The aim is to find, among 11 crystals of space group C2, one with a band gap of 2.6 eV, within 0.1 eV. Candidates are calculated one by one with PBE in GPAW. The crystal structures had been relaxed beforehand with PBEsol. Known values of mean atomic mass for the candidates:

```
candidate    mean atomic mass (u)
ZrSi5Ge6                       56
Si2SnO6                        30
TaNb3N4                        64
K2Hg3Ge2S8                     72
Sc2GeTe2Se2                    82
HfTiSi3Ge                      64
NaLi2AgH8N4                    13
AgAsO2                         54
Al3In2As5                      69
Ge2SnO6                        40
SiCO4                          17
```

The choice follows a trend seen in earlier results for crystals of space group C2: where the mean atomic mass is higher, the band gap is mostly smaller.

The search starts with Si2SnO6, which gives 3.4 eV. To bring the value down, Ge2SnO6 is taken next, with a higher mean atomic mass of 40 u. It gives 2.7 eV. This is the crystal that was looked for, after two runs.